We have 14 crystals that contain indium. We want one whose elastic constant C11 is 83 GPa, give or take 4 GPa. Candidates are calculated one by one with PET-OMAD-S in UPET.

Below is the mean nearest-neighbour distance for each candidate. These values come from earlier calculations.

```
candidate	mean nearest-neighbour distance (Å)
Ga3InSb3As (P3m1)	2.604
AlGaIn2As4 (P-42m)	2.513
AlIn3As2P2 (R3m)	2.499
AlInS3 (R-3)	2.426
AlIn3Sb3P (P3m1)	2.665
InAgAu (half-Heusler)	2.763
In2Cd (antifluorite)	2.957
GaIn2P3 (P3m1)	2.449
GaIn4As3N8 (P3m1)	2.049
Al2InSbAs2 (I-4m2)	2.542
In5BiSb4 (I-4m2)	2.831
In5Sb2As3 (I-4m2)	2.700
YAlIn2N4 (I4/mmm)	2.144
Li4In2CdPd (R3m)	2.729
```

Earlier results for crystals that contain indium show a pattern. Those with a larger mean nearest-neighbour distance mostly have a lower elastic constant C11. This guides our choice.

Start with GaIn4As3N8. The calculated elastic constant C11 is 169 GPa. The result is above the target. We move to AlInS3, with a larger mean nearest-neighbour distance of 2.426 Å. Its result is 149 GPa. This is above the target. Next comes In5Sb2As3, whose mean nearest-neighbour distance is larger: 2.700 Å. It gives 80 GPa. So this crystal is the one sought. We stop here.